The task is to find, among 10 crystals that contain boron, a crystal whose band gap is 2.08 eV to within 0.20 eV. Each candidate is calculated in turn with HSE06@PBE, using GPAW. Before these calculations, all structures were relaxed with a different method, PBEsol. Below you find the mean atomic mass of each candidate, taken as known before the search starts.

```
candidate   structure  mean atomic mass (u)
AlBAs2            R3m                  46.9
GaB2P3           Imm2                  30.7
AlB3N4             Pm                  14.4
Al3BAs4         P-43m                  48.9
GaBSbP           P3m1                  58.3
B3BiSbAs         P3m1                  73.0
Na4BN2Cl       P4/mmm                  20.8
AlB2N3         Cmc2_1                  15.1
RbBe2BO3F2        R32                  22.3
GaB2SbN2           Cm                  40.2
```

We can guide the search with a trend seen in earlier results for crystals that contain boron: where the mean atomic mass is higher, the band gap is mostly smaller.

We start with AlB2N3, whose band gap comes out as 6.29 eV. Too high. A crystal with a higher mean atomic mass should bring us closer, so we try AlBAs2 with 46.9 u, which gives 1.09 eV. A straight line through the last two results puts the target at a mean atomic mass of about 40.8 u. Nearest remaining: GaB2SbN2 (40.2 u), which gives 0.31 eV. Contrary to the rule of thumb, GaB2SbN2 takes us further from the target. Clearly the mean atomic mass does not decide everything, and the search goes on. Since we are below the target, the next candidate should have a lower mean atomic mass. We choose GaB2P3, whose mean atomic mass is 30.7 u, and get 1.17 eV. A straight line through the last two results puts the target at a mean atomic mass of about 20.6 u. Of the candidates left, Na4BN2Cl is closest, at 20.8 u. It gives 2.04 eV. That makes this crystal the one sought, and no further candidates need to be checked.